# Searching crystals that contain tin for a target formation energy

Which of the 15 crystals that contain tin reaches a formation energy of -1.4444 eV/atom, within 0.1000 eV/atom, follows from calculations with MACE-MPA-0 in MACE, run for one candidate at a time. Earlier calculations give the volume per atom of each candidate, as the following table lists.

```
candidate          volume per atom (Å³)
ZnSn3S4 (R-3m)                   22.786
Si2GeSnO8 (P2)                    9.357
AlCuSn2O6 (Pmm2)                 12.027
Sr3Ti2SnO9 (Cmmm)                12.750
BaCaSn2O6 (Imm2)                 13.866
GaIn10Sn (C2)                    26.701
Nb2SnO6 (R3)                     14.391
Co3Ag3Sn2 (Pmm2)                 16.247
Si2SnO6 (C2/c)                   12.636
HfSn (CsCl type)                 22.502
SnBiO4 (I-4m2)                   15.972
Ba2TaSnO6 (R-3m)                 15.386
HfSnS4 (Cmmm)                    22.980
SnPbO3 (I4/m)                    17.797
TiSn3Te4S4 (C2/m)                28.463
```

The search relies on a trend from earlier results for crystals that contain tin: where the volume per atom is larger, the formation energy is mostly higher as well.

The first candidate is ZnSn3S4. Its formation energy is -0.3891 eV/atom. Since the value lies above the target, the search picks Co3Ag3Sn2, whose volume per atom of 16.247 Å³ is smaller. It gives 0.2204 eV/atom. The result for Co3Ag3Sn2 moves away from the target, against the rule of thumb, so the volume per atom does not settle the matter alone. Since the value lies above the target, the search picks Si2GeSnO8, whose volume per atom of 9.357 Å³ is smaller. It gives -2.1763 eV/atom. A straight line through the last two results puts the target at a volume per atom of about 11.461 Å³. Among the remaining candidates, AlCuSn2O6 comes nearest (12.027 Å³) and gives -1.5490 eV/atom. A straight line through the last two results reaches the target at a volume per atom near 12.472 Å³. Nearest among those left is Si2SnO6 (12.636 Å³), with a result of -2.5331 eV/atom. Contrary to the rule of thumb, the value for Si2SnO6 lies further from the target, so other factors besides the volume per atom play a part. Since the value lies below the target, the search picks SnBiO4, whose volume per atom of 15.972 Å³ is larger. It gives -1.4173 eV/atom. With this match, the search concludes after six runs.